The aim is to identify, among 11 crystals that contain tantalum, a crystal with a formation energy of -3.165 eV/atom within 0.100 eV/atom, calculating the formation energy of one candidate after another with PBEsol in CP2K. The candidates are listed below together with their known mean atomic mass.

| candidate | structure | mean atomic mass (u) |
|---|---|---|
| Na2TaNbO6 | C2 | 41.6 |
| ZrTa2C3 | P-3m1 | 81.5 |
| YTaO4 | C2/c | 55.6 |
| LuScTa2O8 | I-4m2 | 59.2 |
| LaScTaNbO8 | I-4 | 48.8 |
| Ta3As5 | Pmmm | 114.7 |
| TaMoCN | P3m1 | 75.7 |
| TaNbP2 | Imm2 | 84.0 |
| TaWN2 | Imm2 | 98.2 |
| TaAl6W | Cmmm | 65.8 |
| Ta4Fe4BiSb3 | P-43m | 126.8 |

For crystals that contain tantalum, earlier calculations indicate that where the mean atomic mass is higher, the formation energy is mostly higher as well. This trend steers the search.

The search opens with YTaO4, for which the result is -3.401 eV/atom.

As the result is too low, the search moves to a higher mean atomic mass and takes LuScTa2O8 (59.2 u), which comes out at -3.151 eV/atom.

This result lies within the tolerance, and the crystal is the one sought.